We want to find the shear strain between [110] and [001] at which AlGa2Sb3 (I-4m2) has a mean nearest-neighbour distance of 2.7003 Å, within 0.0004 Å. To find it, we use calculations with optB88-vdW, carried out in SIESTA. Calculations are available only at the following settings: 0, +0.75, +1.5 and +2.25 %.

A first run at 0 % yields 2.7085 Å.

Since the first run already sat at one end of the range of settings and its value was too high, the remaining candidates all lie on one side of it. Of these, +0.75 % comes next, and it gives 2.7059 Å.

Taking the last two runs and joining them with a straight line, we expect the target at roughly +2.37 %. The closest available setting, +2.25 %, gives 2.7001 Å.

This is within the tolerance of the target, so the search ends here.

For reference, the runs described above are collected in the following table, in the order they were carried out.

```
strain (%)  mean nearest-neighbour distance (Å)
0                                        2.7085
0.75                                     2.7059
2.25                                     2.7001
```